# Finding the biaxial strain in the (001) plane that gives TaW3C2N2 (Pmm2) the required density

This search finds the biaxial strain in the (001) plane that brings the density of TaW3C2N2 (Pmm2) to 15.974 g/cm³, with a tolerance of 0.030 g/cm³. All runs were done with PBEsol in VASP. Only the settings -1, 0, +1 and +2 % can be used here, so any value in between has to be judged from these runs.

Run 1 is at 0 % and yields 15.757 g/cm³. At this point the result is too low. It is known that stretching a crystal usually lowers its density. Following that, the next run uses −1 %, and the value there is 15.986 g/cm³. That meets the target within the tolerance, which ends the search after two runs.